**Ta2Nb3C2N3 (Amm2): adjusting biaxial strain in the (001) plane to obtain a required density**

The density of Ta2Nb3C2N3 (Amm2) is to be brought to 10.67 g/cm³, within 0.02 g/cm³, by adjusting the biaxial strain in the (001) plane. All runs use PBE in Quantum ESPRESSO. The admissible settings are limited to -1, 0, +1 and +2 %.

The search begins at 0 %, which gives 10.51 g/cm³. At this stage the result is too low. It is known that stretching a crystal usually lowers its density. The search therefore moves to -1 %, where the value is 10.66 g/cm³. The target is thereby reached within the tolerance, which ends the search after a total of two runs.